For AlInAsP (Pmm2), the question is which pressure brings the minimum direct gap to 1.30 eV, within 0.02 eV. Runs with AM05 in ABINIT settle it. The geometry of each crystal comes from an earlier relaxation with PBEsol, which is a different method from the one used here. Calculations are available only at the following settings: 0, 1.5, 3 and 6 GPa.

At 0 GPa, the starting point, the result is 1.09 eV.

A value that is too low at the very edge of the range leaves only one side to search. Of the settings on that side, 1.5 GPa comes next. It gives 1.20 eV.

A straight line through the last two runs reaches the target at about 2.9 GPa. The nearest setting available is 3 GPa, which gives 1.31 eV.

The result meets the target of 1.30 eV within the tolerance, which ends the search after three runs.

It is useful to see the whole sequence at once, and the table below gives each run in the order in which it was made.

<table>
<tr><th>pressure (GPa)</th><th>minimum direct gap (eV)</th></tr>
<tr><td>0</td><td>1.09</td></tr>
<tr><td>1.5</td><td>1.20</td></tr>
<tr><td>3</td><td>1.31</td></tr>
</table>